# Which share of I replaced by Cl gives Ag5PS4I2 (Amm2) the band gap we want

The question is at which share of I replaced by Cl the band gap of Ag5PS4I2 (Amm2) reaches 1.062 eV, within 0.020 eV. I answer it with PBEsol calculations in CP2K 2026.2. Keep in mind that the setup allows 0, 25, 50, 75 and 100 % and nothing else.

The first run, at 25 %, gives 0.912 eV. That is too low, and one run does not tell me which way to go, so I make a second run at 50 %. It gives 1.065 eV. That result is close enough to 1.062 eV, and the search ends after two runs.